At which strain along [1-100] under uniaxial stress does the uniaxial stress of AlIn3As2P2 (R3m) come to 1.2 GPa, within 0.1 GPa? I used PET-MAD-S 1.6 calculations in UPET to find out. Calculations are possible at -1.5, -0.75, +0.75 and +1.5 % only, and at no other setting.

My first run was at −1.5 %, and the result is −1.2 GPa. So far the value is too low. Since more stretching needs more tensile stress, I moved to −0.75 %, which gives −0.6 GPa. Drawing a straight line through the last two points puts the target at about +1.50 %. At +1.5 %, the closest available setting, the result is 1.2 GPa. This is within the tolerance, so I ended the search here.